Finding the biaxial strain in the (0001) plane that gives Zn2SeS (P3m1) a chosen band gap

This search looks for the biaxial strain in the (0001) plane that gives Zn2SeS (P3m1) a band gap of 1.272 eV, to within 0.006 eV. Each run is a PBE calculation in GPAW. The possible settings are -4.5, -3, -1.5 and 0 %. Values between them were not calculated.

At 0 %, the first result is 1.387 eV. A result that is too high at an extreme setting leaves settings on one side only. The search therefore continued with -1.5 %. This run gave 1.385 eV. The last run came closer without reaching the target. The search continues to -4.5 %. This yields 1.268 eV. The result lies within the tolerance. No further runs were needed.